Screening crystals of three elements for a target electronic permittivity

Which of 13 crystals of three elements has an electronic permittivity of 3.611, to within 0.200? To answer this, the electronic permittivity is calculated candidate by candidate with r2SCAN, using the unnamed plane-wave code.

Values of the minimum direct gap from earlier calculations are available for all candidates and are listed below.

| candidate | structure | minimum direct gap (eV) |
|---|---|---|
| Cd3Br4F2 | I4/mmm | 2.553 |
| Si5SnC6 | P3m1 | 2.781 |
| KBiTe2 | R-3m | 1.632 |
| Mg4TeSe3 | Pm-3m | 1.854 |
| Zn2SeS | P-4m2 | 2.166 |
| BPO4 | I-4 | 8.473 |
| ZrTiO4 | I-4m2 | 2.926 |
| RbKCl2 | P4/mmm | 5.617 |
| SrCaO2 | P4/mmm | 3.859 |
| RbLiSe | half-Heusler | 2.605 |
| Cs4Au6S5 | P31m | 2.600 |
| NaAlO2 | R-3m | 5.914 |
| Cs2PtCl6 | Fm-3m | 2.293 |

Earlier results for crystals of three elements show that those with a larger minimum direct gap mostly have a lower electronic permittivity, and this guides the choice of the next candidate. As the first candidate we take KBiTe2. Its electronic permittivity comes out at 10.161. To bring the value down toward the target, a crystal with a larger minimum direct gap is chosen next: NaAlO2, at 5.914 eV, which gives 2.785. From the last two results on a straight line, the target lies at about 5.434 eV in minimum direct gap. The run on RbKCl2 (5.617 eV) gives 2.242. Against the expectation, the value for RbKCl2 lies further from the target, which shows that the minimum direct gap does not determine the outcome by itself. We proceed with the search. To raise the value toward the target, a crystal with a smaller minimum direct gap is chosen next: SrCaO2, at 3.859 eV, which gives 3.530. That agrees with the target of 3.611 closely enough, so this is the crystal in question, and the search stops.